We want a crystal among 10 crystals of two elements whose minimum direct gap is 3.45 eV to within 0.08 eV. Each candidate is calculated separately with LAK in VASP. The calculations start from structures that had already been relaxed with HSE06+D3. The candidates and their known mean atomic masses:

```
candidate,mean atomic mass (u)
CO2 (Pa-3),15
MoSe2 (P6_3/mmc),85
MoSe2 (R3m),85
Se2C (P4_2/mnm),57
CS2 (P4_2/mnm),25
NiO2 (CdI2 type),30
Te2C (P4_2/mnm),89
Sb2Te3 (R-3m),125
BiSe2 (C2/m),122
Se2C (rutile),57
```

Earlier results for crystals of two elements show that those with a higher mean atomic mass mostly have a smaller minimum direct gap. This guides the choice.

The search starts with Te2C, which yields 1.80 eV. The value is too low. Moving to a lower mean atomic mass, we take Se2C (P4_2/mnm), whose mean atomic mass is 57 u, and obtain 2.64 eV. By a linear estimate, the target corresponds to a mean atomic mass of about 26 u. The next candidate is CS2, nearest at 25 u, which gives 3.43 eV. That matches the target of 3.45 eV, and the search among the crystals stops here.